At what biaxial strain in the (100) plane does the maximum atomic spin moment of Mn6GaAuC2 (P4/mmm) reach 3.025 μB, to within 0.006 μB? This question is addressed here by calculations with PW91 in SIESTA. These calculations start from structures that had already been relaxed with PBE. The set of settings at which calculations were possible is limited to -0.5, 0, +0.5 and +1 %.

The starting point is 0 %, for which the calculation returns 3.062 μB. As the value is too high and the direction of change is not yet known, a further calculation is performed at +0.5 %. It gives 3.100 μB. A straight line through the preceding two runs meets the target at approximately −0.49 %. Since −0.5 % is the nearest setting available, the calculation is made there, giving 3.023 μB. With this result inside the tolerance, the search is complete after three runs.